I am searching 10 crystals that contain antimony for a volume per atom of 19.7 Å³, within 0.2 Å³, calculating one candidate at a time with MACE-MPA-0 in MACE 0.3.16. The mean atomic mass is already known for every candidate and is listed below.

| candidate | structure | mean atomic mass (u) |
|---|---|---|
| B2SbN3 | Cm | 30.9 |
| SnPbSb2Cl2O4 | Amm2 | 70.4 |
| NbSb2AsO10 | Amm2 | 40.8 |
| Ca2NbSbO6 | P4/mmm | 39.1 |
| InSbS2O2 | Cmmm | 55.4 |
| Ga6Sb2As3P | P3m1 | 76.5 |
| ScSb5O12 | R-3m | 47.0 |
| NaTi2SbC | P4/mmm | 50.5 |
| NbCoSb | half-Heusler | 91.2 |
| Ga2InSb3 | R3 | 103.3 |

Among crystals that contain antimony, a higher mean atomic mass has mostly gone with a larger volume per atom in earlier results, so I let that guide the choice.

I started with B2SbN3 and got 15.0 Å³.

Too low. I moved to NaTi2SbC, whose mean atomic mass is higher (50.5 u), and got 17.0 Å³.

The last two results point, along a straight line, to a mean atomic mass near 77.0 u. I ran Ga6Sb2As3P, whose mean atomic mass is 76.5 u, and got 20.3 Å³.

By a straight line through the last two points, the target lies at a mean atomic mass of about 71.8 u. Of the candidates left, SnPbSb2Cl2O4 is closest with 70.4 u. It gives 19.6 Å³.

This is within tolerance, so the search ends here after four runs.